The aim is to find the pressure at which KZnF3 (cubic perovskite) has a minimum direct gap of 5.80 eV, to within 0.05 eV. Calculations were performed with PBEsol using the unnamed code. The search is restricted to the computed settings, namely -2, -1, 0, 0.3, 0.7, 1.5, 3, 5, 7.5 and 10 GPa.

At 0 GPa, the initial calculation yields 5.52 eV.
This is below the target. Since one run does not show which direction to take, a second run is made at 3 GPa, giving 5.81 eV.
With this result the target of 5.80 eV is met within the tolerance, and the search ends.